At which biaxial strain in the (111) plane does the in-plane stress of ZnS (zinc blende) reach 0.890 GPa, within 0.200 GPa? This section answers the question with r2SCAN calculations in VASP. Calculations are available only at -1, -0.5, +0.5 and +1 %.

The first run, at −0.5 %, gives −0.811 GPa.

It is known that more stretching needs more tensile stress. Given a result that is too low, the search continued with +0.5 %, which gave 0.782 GPa.

This satisfies the tolerance around the target 0.890 GPa, and the search concludes after two runs.